I wanted to find the strain along [111] under uniaxial stress at which ZnTe (zinc blende) has a volume per atom of 29.16 Å³, give or take 0.02 Å³, and used PBEsol in SIESTA 5.4.2 to get there. The only settings I can do runs at are 0, +1, +2 and +3 %.

I started at 0 % and got 29.00 Å³.

At this point the value is too low. Since stretching a crystal usually gives it more volume, I moved to +2 %, which gave 29.32 Å³.

The straight line through the last two results hits the target around +1.0 %. The closest setting is +1 %, and that gives 29.15 Å³.

Since this is within the tolerance, I ended the search here.

For reference, this is the full list of runs, in the order they were done.

| strain (%) | volume per atom (Å³) |
|---|---|
| 0 | 29.00 |
| 2 | 29.32 |
| 1 | 29.15 |